Tuning the mean nearest-neighbour distance of NbAlO4 (Cmmm) by biaxial strain in the (010) plane

At which biaxial strain in the (010) plane does NbAlO4 (Cmmm) have a mean nearest-neighbour distance of 1.9637 Å, within 0.0004 Å? To be answered by MACE-MPA-0 calculations in MACE 0.3.16. Runs are available only at 0, +0.8, +1.6 and +2.4 %.

Initial setting 0 %, result 1.9578 Å. Value so far is too low. Since stretching a crystal usually moves its atoms apart, the next setting is +0.8 %, which gives 1.9607 Å. From a linear fit to the last two runs, target near +1.63 %. Closest setting +1.6 % gives 1.9637 Å. That meets the tolerance. No further runs needed.